### Which of the crystals of space group P3m1 has the wanted minimum optical phonon frequency

Using PET-OMat-S in UPET, I went through 9 crystals of space group P3m1 one at a time to find one with a minimum optical phonon frequency of 22.9 cm⁻¹, allowing 4.0 cm⁻¹.

I started from the volume per atom values that earlier calculations had produced for the candidates:

```
candidate    volume per atom (Å³)
MgZnSeS                    23.440
AlGa2B3N6                   8.626
NbAl2Mo3N6                  9.659
TiVCN                       9.530
HfTi2W3N6                  10.337
AlGa2In3Sb6                33.313
YAlP2                      25.821
ZnHg2SeS2                  25.813
MnFeNi                     10.659
```

For crystals of space group P3m1, a larger volume per atom had mostly gone with a lower minimum optical phonon frequency in earlier results. I chose candidates with that in mind. I started with NbAl2Mo3N6, which gave 91.8 cm⁻¹. The result was above the target, so the next candidate needed a larger volume per atom. I chose MgZnSeS (23.440 Å³), which gave 69.7 cm⁻¹. Since the value was too high, I went for AlGa2In3Sb6, with a larger volume per atom of 33.313 Å³. It came out at 23.2 cm⁻¹. Since that was close enough to 22.9 cm⁻¹, this crystal was the one sought.